### Selection among crystals that contain indium by effective hole mass

Calculations with r2SCAN+rVV10 in VASP are carried out on 15 crystals that contain indium, one at a time, to find one with an effective hole mass of 0.67 mₑ, within 0.05 mₑ. Prior to these calculations, all structures were relaxed with r2SCAN.

Values of the minimum direct gap from earlier calculations are available for each candidate and are shown in the table below.

| candidate | structure | minimum direct gap (eV) |
|---|---|---|
| Al3InP4 | P-4m2 | 1.852 |
| Al2In6AsP7 | P3m1 | 1.421 |
| MgInBr3 | Pnma | 2.598 |
| YAl2In2N5 | I-4m2 | 1.352 |
| ScAl2In2N5 | I-4m2 | 1.527 |
| AlInO3 | P6_3/mmc | 3.322 |
| NaInSe2 | I-42d | 1.912 |
| Ga3In2P5 | R3m | 1.178 |
| NaInS2 | I-42d | 2.486 |
| ScInO3 | R32 | 3.707 |
| ScInN2 | Pmmn | 2.387 |
| YSc6InN8 | C2/m | 0.778 |
| ZnIn2S4 | I-4 | 2.051 |
| ScInN2 | P3m1 | 1.141 |
| LiInSeS | I2_12_12_1 | 2.385 |

Previous calculations on crystals that contain indium show a tendency for the effective hole mass to be larger when the minimum direct gap is larger. This tendency informs the choice of the next candidate. For NaInSe2, the first crystal considered, the calculation gives 0.55 mₑ. Being below the target, this result points to a crystal with a larger minimum direct gap. ZnIn2S4, whose minimum direct gap is 2.051 eV, gives 0.48 mₑ. The outcome for ZnIn2S4 runs against the rule of thumb, as it moves away from the target. The minimum direct gap is therefore not a complete guide, and further candidates are considered. As the result is too low, a candidate with a larger minimum direct gap is taken next. For NaInS2 (2.486 eV), the calculation gives 0.70 mₑ. This crystal is therefore the one sought, and the search ends after three runs.